At what strain along the line at right angles to a shortest lattice vector under uniaxial stress does GaS (single layer) have an ionisation energy of 6.15 eV, within 0.01 eV? PBE runs in GPAW are used to find out. At 0, +1.5, +3 and +6 % a run is possible, and at no other setting.

At +1.5 %, the first result is 6.24 eV. Too high so far. With a single point the direction is unknown, so +6 % is tried next, giving 6.15 eV. This lies within the tolerance. Done in two runs.